This search concerned the strain along [111] under uniaxial stress needed for CaO (rock salt) to reach a basal-plane lattice thermal conductivity at 300 K of 27.45 W/(m K), within 0.20 W/(m K). The basal-plane lattice thermal conductivity at 300 K was calculated with PBEsol, using VASP 6.6.1. The calculations were restricted to the settings -1.6, -0.8, +0.8 and +1.6 %, and no other values were accessible.

At +1.6 %, the first run gave 22.69 W/(m K). Since the first run was at the limit of the range and gave too low a value, every remaining candidate lay on one side of it. The following run used -0.8 % and returned 26.66 W/(m K).

A straight line through the last two runs reached the target at about -1.28 %. The nearest available setting was -1.6 %, which gave 27.33 W/(m K). That value was close enough to 27.45 W/(m K), and no further runs were made. In total the search took three runs.